The question was at which biaxial strain in the (0001) plane the volume per atom of BiBr3 (P6_322) would reach 33.084 Å³, within 0.070 Å³. Calculations with r2SCAN+D3(BJ) in VASP were used to answer it. Only the settings -4.5, -3, -1.5 and 0 % were open to calculation.

Starting at 0 %, the calculation gave 33.553 Å³. Because stretching a crystal usually gives it more volume, and the value up to this point was too high, −3 % was taken as the next setting. It yielded 32.647 Å³.

A straight line through the two most recent runs met the target at roughly −1.6 %. Since −1.5 % was the nearest available setting, it was taken next. It gave 33.091 Å³. This lay within the tolerance of the target, and the search ended there after three runs.